## Effect of pressure on the volume per atom of TaSiSnC (P3m1)

The pressure is varied until the calculated volume per atom of TaSiSnC (P3m1) comes within 0.100 Å³ of 17.054 Å³. All runs use CHGNet 0.3.0 in the chgnet package. Runs are restricted to the settings 0, 5, 10, 15 and 20 GPa.

The initial run is made at 10 GPa and gives 16.004 Å³.
At this stage the result was too low. It is known that pressure lowers the volume per atom. Accordingly, the search moved to 5 GPa, where the calculated value was 16.532 Å³.
The straight line through the two most recent points crosses the target at about 0.1 GPa. A run at 0 GPa, the nearest available setting, gives 17.076 Å³.
This satisfies the tolerance. In total the search comprised three runs.